Finding the thickness of a film with (010) faces that gives WMo (Cmmm) the wanted density of states near the Fermi level

Question: which thickness of a film with (010) faces brings the density of states near the Fermi level of WMo (Cmmm) to 0.912 states/eV per atom, within 0.010 states/eV per atom? We use LDA calculations in GPAW to find out. Structure relaxation was a separate step. It used another method, PBEsol. The available settings are 4.4, 6.7, 8.9 and 11.1 Å. No other values can be used.

At 8.9 Å, the first run gives 0.828 states/eV per atom.

The result is below the target. To find the direction, we run at 11.1 Å. This gives 0.799 states/eV per atom.

We went the wrong way. A run on the other side, at 6.7 Å, gives 0.911 states/eV per atom.

That meets the target of 0.912 states/eV per atom. No more runs are needed.